A crystal with a defect formation energy of 1.76 eV within 0.30 eV is sought among 11 point defects in crystals that contain potassium. The calculations, performed one candidate at a time, employ PBE in GPAW.

The following table gives the outward shift of the neighbours of the candidates, taken from previous calculations.

\begin{tabular}{lrrr}
\hline
candidate & crystal structure & defect & mean outward shift of neighbours (Å) \\
\hline
K2TiF6 & P-3m1 & K vacancy, cell of 26 atoms & 0.063 \\
KLi2PS4 & I-42m & S-on-P antisite, cell of 32 atoms & 0.096 \\
KInS2 & R-3m & In-on-K antisite, cell of 28 atoms & -0.013 \\
K2NaCl3 & P-3m1 & Cl vacancy (next to 3 K and 3 Na), cell of 23 atoms & 0.029 \\
RbKH2 & R-3m & K-on-Rb antisite, cell of 28 atoms & -0.074 \\
KNa2AuO2 & Pnnm & K vacancy, cell of 23 atoms & 0.145 \\
KBiF6 & Ia-3 & K vacancy, cell of 31 atoms & 0.071 \\
K4Li2AsP & Amm2 & K vacancy (site 2 of 2), −3\% biaxial strain in the (001) plane, cell of 31 atoms & -0.128 \\
K2CaC2O6 & R-3m & C vacancy, cell of 32 atoms & 0.001 \\
K4ZnP2 & R-3m & K vacancy (10-fold site), cell of 27 atoms & -0.124 \\
KNaTe & Pnma & Te vacancy, cell of 23 atoms & -0.011 \\
\hline
\end{tabular}

Earlier results for point defects in crystals that contain potassium show that those with a larger outward shift of the neighbours mostly also have a higher defect formation energy. This tendency guides the choice of candidates.

1. For the first candidate, the Cl vacancy in K2NaCl3, the calculation yields 4.46 eV.
2. This result is too high, so a crystal with a smaller outward shift of the neighbours is chosen next: the K-on-Rb antisite in RbKH2, with an outward shift of the neighbours of -0.074 Å. It gives -0.08 eV.
3. A straight line through the last two results places the target at an outward shift of the neighbours of about -0.032 Å. Among the remaining candidates, the In-on-K antisite in KInS2 (-0.013 Å) comes closest and gives 1.73 eV.

Accordingly, this is the crystal in question, and the search ends here.